The target is a formation energy of -0.458 eV/atom, within 0.070 eV/atom, among 15 crystals that contain copper. Each candidate is calculated separately with PBE in CP2K 2026.2.

The candidates and their known mean atomic mass are as follows:

```
candidate            mean atomic mass (u)
ZrHfCu2 (Pmma)                      99.20
NiCuAg4Sn2 (Pmm2)                   98.89
CuAgGeTe3 (Cm)                     104.47
Na2NbCuO4 (P-6m2)                   33.30
Cu3AsP (Pmm2)                       59.31
Ti4Cu3Ir (P4/mmm)                   71.79
Na2CuBr2Cl (P3m1)                   50.80
Cu5Pt (Pmmm)                        85.47
AlGaCu2S4 (P-3m1)                   44.00
Ta2CuPt (P4/mmm)                   155.13
MgCu2SnS4 (P-3m1)                   49.79
Ba4Cu2Se3O3 (Cm)                    80.11
Cs2AlCuBr6 (P4/mmm)                 83.58
Al2CuO4 (spinel)                    25.93
Al5Cu3Pt2 (P4/mmm)                  71.57
```

In earlier results for crystals that contain copper, mean atomic mass and formation energy mostly rise together, a higher mean atomic mass coming with a higher formation energy. The next candidate is chosen accordingly.

The first candidate is Al2CuO4, with a formation energy of -2.247 eV/atom. That is too low, so a crystal with a higher mean atomic mass comes next: ZrHfCu2, with 99.20 u. It gives -0.149 eV/atom. A linear estimate from the last two results points to a mean atomic mass of about 88.41 u. The nearest remaining candidate is Cu5Pt, at 85.47 u, which gives -0.061 eV/atom. The step to Cu5Pt went away from the target despite the rule of thumb. Since the mean atomic mass is not all that counts, the search goes on. Since we are above the target, we look for a lower mean atomic mass. For Al5Cu3Pt2 it is 71.57 u, and the result is -0.485 eV/atom. This is the crystal that was looked for, and the search ends.